The target is a lattice parameter a of 5.3486 Å for Ca (fcc), within 0.0200 Å. We calculate with PBEsol in VASP to locate the pressure that gives it. Runs are available at 0, 1, 2 and 4 GPa and at no other setting.

A first calculation at 2 GPa gives 5.2825 Å. With the value too low, the study turns to the side that the physics favours, because pressure usually shortens the lattice parameters. It runs 1 GPa and obtains 5.3617 Å. The result lies within the tolerance, which ends the search after two runs.